Screening crystals that contain gallium for a target estimated Vickers hardness

Target: an estimated Vickers hardness of 3.6 GPa, within 0.2 GPa, among 11 crystals that contain gallium. Candidates are calculated sequentially with PBEsol in VASP. Earlier calculations give the following values of bulk modulus for the candidates.

```json
[
  {"candidate": "GaAl3As4 (P-43m)", "bulk modulus (GPa)": 72},
  {"candidate": "GaIn2Sb3 (Imm2)", "bulk modulus (GPa)": 45},
  {"candidate": "Ga5As2P3 (R3m)", "bulk modulus (GPa)": 79},
  {"candidate": "Ga4SbAs2P (Pm)", "bulk modulus (GPa)": 67},
  {"candidate": "Ga2BAs3 (P3m1)", "bulk modulus (GPa)": 82},
  {"candidate": "GaIn3SbP3 (Amm2)", "bulk modulus (GPa)": 63},
  {"candidate": "AlGa2Sb3 (I-4m2)", "bulk modulus (GPa)": 53},
  {"candidate": "AlGaInSb3 (Imm2)", "bulk modulus (GPa)": 49},
  {"candidate": "Al2Ga3InN6 (P31m)", "bulk modulus (GPa)": 183},
  {"candidate": "Ga5InSb3As3 (Cm)", "bulk modulus (GPa)": 56},
  {"candidate": "Al2GaIn2As5 (R3m)", "bulk modulus (GPa)": 64}
]
```

Earlier results for crystals that contain gallium show that those with a higher bulk modulus mostly have a higher estimated Vickers hardness, and this guides the choice of the next candidate.

First, Al2GaIn2As5 is calculated, giving 5.1 GPa. Since the value is too high, GaIn2Sb3 is tried next because of its lower bulk modulus of 45 GPa. Its result is 3.5 GPa. As this falls within the tolerance, the search ends with this crystal after two runs.